### Screening crystals of space group R3m for a crystal with a given volume per atom

The aim is to find which of 10 crystals of space group R3m has a volume per atom of 19.05 Å³ within 0.90 Å³. Calculations with SevenNet-l3i5 in SevenNet 0.13.0 treat the candidates one after the other.

The following table gives the known mean atomic mass of each candidate.

```
candidate	mean atomic mass (u)
Ga3BSb4	88.38
Cs2HfI3Cl3	103.48
GaBAs2	57.59
CrAgTe2	103.77
ZnHgTeSe	118.14
GePb2C	124.76
Mg3SiO5	20.11
Zn2Cd3Te5	110.60
K2TaNbO6	44.80
Al2CO	20.49
```

The choice follows a trend from earlier results: among crystals of space group R3m, a higher mean atomic mass mostly comes with a larger volume per atom. Ga3BSb4 comes first, with a calculated volume per atom of 26.11 Å³. Since the result is too high, the next candidate has a lower mean atomic mass. K2TaNbO6 (44.80 u) gives 13.39 Å³. A linear estimate from the last two results places the target near a mean atomic mass of 64.19 u. The nearest remaining candidate, GaBAs2 with 57.59 u, yields 18.55 Å³. This crystal is therefore the one we look for, and the search ends.